We calculate the density of 10 crystals that contain titanium one by one with PBEsol in the unnamed code until one lands within 0.30 g/cm³ of 10.97 g/cm³. We have the mean atomic mass for all candidates in advance, as listed here.

```
candidate          mean atomic mass (u)
Ti2SnO6 (C222)                     34.5
CaTiO3 (R3m)                       27.2
TiAl2 (Cmmm)                       33.9
TiCu2 (Cmcm)                       58.3
TiTaCu2 (P-6m2)                    89.0
Mg2Zr3TiO10 (Cm)                   33.1
TiCd2SiO6 (Fm-3m)                  39.7
TiAlIrW (F-43m)                   112.7
TiO2 (I4/m)                        26.6
Ti4AlInC2 (P-6m2)                  44.7
```

Earlier results for crystals that contain titanium show that a higher mean atomic mass mostly goes with a higher density. This guides the choice of the next candidate.

1. The first calculation, for TiAl2, returns a density of 3.62 g/cm³.
2. Too low. The next choice is TiAlIrW, with a higher mean atomic mass of 112.7 u, and it returns 12.87 g/cm³.
3. Fitting a straight line to the last two points gives a mean atomic mass of roughly 96.5 u. Of the remaining crystals, TiTaCu2 comes closest at 89.0 u. It yields 10.20 g/cm³.

The search ends without a match. The results so far and the search rule put the wanted crystal at a mean atomic mass between 89.0 u and 112.7 u, but no untried candidate falls in that range. The closest result belongs to TiTaCu2, at 10.20 g/cm³.